To find the pressure that brings the lattice parameter b of TiTa2NbN4 (P2/m) to 3.075 Å (within 0.001 Å), a series of r2SCAN calculations was run in VASP. Only the following settings can be checked: 0, 1.5, 3 and 6 GPa.

Run 1 was made at 6 GPa and gave 3.066 Å. So far the value is too low, and pressure usually shortens the lattice parameters. On that basis 1.5 GPa is next. Outcome: 3.080 Å.

Drawing a straight line through the last two results puts the target near 3.1 GPa. At 3 GPa, the nearest setting available, the result is 3.075 Å. That is within tolerance of the target, so the search stops here.